**Adjusting the biaxial strain in the (0001) plane to give MgZnTe2 (P3m1) a chosen mean nearest-neighbour distance**

The question here is at which biaxial strain in the (0001) plane the mean nearest-neighbour distance of MgZnTe2 (P3m1) reaches 2.6694 Å, within 0.0020 Å. Calculations with PBE+D3(BJ) in Quantum ESPRESSO 7.5 answer it. Keep in mind that we can only run the calculations at -1.6, -0.8, 0, +0.8 and +1.6 %, so the answer has to be one of those settings.

Starting at 0 %, the value is 2.6764 Å. The current result is too high, and stretching a crystal usually moves its atoms apart. Putting those two together, the next setting to try was -1.6 %. It gave 2.6608 Å. A straight line through the last two runs reaches the target at about -0.72 %. The nearest setting available is -0.8 %, which gives 2.6682 Å. That is within the tolerance, so the search stops here.

Below are all the runs described above, listed in the order I made them.

```
strain (%)  mean nearest-neighbour distance (Å)
0                                        2.6764
-1.6                                     2.6608
-0.8                                     2.6682
```